**Finding the pressure that gives K2AgWBr6 (Fm-3m) a target volume per atom**

Runs with PBEsol in GPAW are used to find the pressure at which the volume per atom of K2AgWBr6 (Fm-3m) equals 28.024 Å³ within 0.100 Å³. Calculations are available only at the following settings: 0, 1, 2 and 4 GPa.

Starting at 0 GPa, the run gives 29.541 Å³. The value so far is too high. Since pressure lowers the volume per atom, the next run moves to 2 GPa, which gives 28.048 Å³. This lies within the tolerance of the target, so the search ends after two runs.